Crystals that contain antimony: locating a target volume per atom

Which of 12 crystals that contain antimony has a volume per atom of 16.770 Å³, within 0.500 Å³? Candidates are calculated one after another with PBE in Quantum ESPRESSO 7.5.

The mean atomic mass of each candidate is already known:

```json
[
  {"candidate": "Ga8Sb7As (F-43m)", "mean atomic mass (u)": 92.8},
  {"candidate": "In6SbAsP2N2 (P3m1)", "mean atomic mass (u)": 81.3},
  {"candidate": "Na2NbSbO6 (R3)", "mean atomic mass (u)": 35.7},
  {"candidate": "MnCoSb (half-Heusler)", "mean atomic mass (u)": 78.5},
  {"candidate": "NbCoSb (half-Heusler)", "mean atomic mass (u)": 91.2},
  {"candidate": "Ta2AgSb3 (P-4m2)", "mean atomic mass (u)": 139.2},
  {"candidate": "Cs2BiSbO4 (C2)", "mean atomic mass (u)": 82.6},
  {"candidate": "Na2BiSbO4 (P1)", "mean atomic mass (u)": 55.1},
  {"candidate": "Li3Sb (P6_3/mmc)", "mean atomic mass (u)": 35.6},
  {"candidate": "LiAg2SbI6 (P4/m)", "mean atomic mass (u)": 110.6},
  {"candidate": "Al4SbAs3 (P-43m)", "mean atomic mass (u)": 56.8},
  {"candidate": "KSbO2 (R-3m)", "mean atomic mass (u)": 48.2}
]
```

Within crystals that contain antimony, earlier results link a higher mean atomic mass to a larger volume per atom in most cases, which guides the choice of candidates.

1. A first calculation, for Ta2AgSb3, yields 21.183 Å³.
2. With the result too high, LiAg2SbI6 is chosen for its lower mean atomic mass of 110.6 u. It returns 38.443 Å³.
3. The rule of thumb fails for LiAg2SbI6, whose result moved away from the target. The search continues with this in mind, as mean atomic mass is not all that matters. Since the result exceeds the target, Na2NbSbO6 follows, its mean atomic mass being lower at 35.7 u. The result is 13.508 Å³.
4. From a linear estimate the target lies near a mean atomic mass of 45.5 u. Among the candidates left, KSbO2 at 48.2 u is closest. It returns 17.066 Å³.

The search ends here, since this crystal meets the target of 16.770 Å³.